The question is at which biaxial strain in the (001) plane the density of MnCoTe2 (Pmma) reaches 8.944 g/cm³, within 0.008 g/cm³. We answer it with SevenNet-l3i5 calculations in SevenNet. Runs exist for -3, -2, -1 and 0 %. Those are the only settings we can pick from.

We start at 0 % and get 8.773 g/cm³. The value so far is too low. We know that stretching a crystal usually lowers its density, so the next setting should lie on the side that corrects this. That points to -2 %, which gives 8.888 g/cm³. A straight line through the last two results hits the target at roughly -3.0 %. The nearest setting to that is -3 %, which gives 8.940 g/cm³. This is close enough to the target of 8.944 g/cm³, and we can stop.